The density of crystals that contain hafnium: finding a suitable crystal

Our task is to find, among 12 crystals that contain hafnium, a crystal whose density equals 8.341 g/cm³ within 0.200 g/cm³. Calculations with PBE+rVV10L in VASP are carried out for one candidate at a time. We have at our disposal the mean atomic mass of each candidate, listed in the table below.

| candidate | structure | mean atomic mass (u) |
|---|---|---|
| HfCoNiRu | F-43m | 99.30 |
| ZrHf3C4 | Pm-3m | 84.34 |
| Hf2N2O | Cmc2_1 | 80.20 |
| HfSi5N8 | I-4 | 30.78 |
| Hf2GeSnO8 | Cmm2 | 56.36 |
| HfVSe4 | P4/mmm | 90.89 |
| Sr2HfRuO6 | I4/m | 55.08 |
| Hf2Au | I4/mmm | 184.65 |
| KHf2BiO6 | P4/mmm | 70.11 |
| HfSiGe4N8 | R3m | 43.51 |
| HfTiPb2O6 | P4/mmm | 73.68 |
| Hf2NbWGe8 | Pmmm | 101.23 |

For crystals that contain hafnium, earlier results indicate that the density is mostly higher where the mean atomic mass is higher. The choice of candidate is guided accordingly. For Hf2GeSnO8, the first candidate, the density is found to be 7.912 g/cm³. Too low a value calls for a higher mean atomic mass. The next candidate is HfTiPb2O6, at 73.68 u, and it yields 9.230 g/cm³. Since the value is too high, the next candidate should have a lower mean atomic mass. We choose KHf2BiO6 (70.11 u), which gives 8.383 g/cm³. The result matches the target of 8.341 g/cm³ within the tolerance, so this is the crystal we were looking for.